From 9 crystals that contain zinc, a crystal with a density of 7.9 g/cm³, within 0.1 g/cm³, was sought. Each candidate was calculated individually with PBEsol in VASP.

Known values of the mean atomic mass for all candidates were as follows.

| candidate | structure | mean atomic mass (u) |
|---|---|---|
| EuZn2AsP | P3m1 | 78 |
| Zn3BiAs2P | P-6m2 | 84 |
| ZnPb3Se4 | Pm-3m | 125 |
| ZnHg2Te2Se | Imm2 | 133 |
| MgZnO2 | P-6m2 | 30 |
| ZnNiAuPt | F-43m | 129 |
| MgZnCd2Se4 | P222_1 | 79 |
| Mg5ZnTe6 | P-31m | 79 |
| CaZnCdSb2 | P3m1 | 92 |

Earlier results for crystals that contain zinc showed that those with a higher mean atomic mass mostly had a higher density. This guided the choice of candidates.

Starting with ZnNiAuPt, we obtained 15.5 g/cm³. The value was above the target. A crystal with a lower mean atomic mass, EuZn2AsP at 78 u, was calculated next and yielded 6.5 g/cm³. A straight line through the last two results placed the target at a mean atomic mass of about 86 u. Of the remaining candidates, Zn3BiAs2P came closest (84 u) and gave 5.3 g/cm³. The rule of thumb failed for Zn3BiAs2P, whose result lay further from the target. The mean atomic mass alone was therefore not decisive, and the search went on. As the last result was too low, the search moved to a higher mean atomic mass and took ZnPb3Se4 (125 u), giving 7.9 g/cm³. With this result, the crystal that was looked for had been found.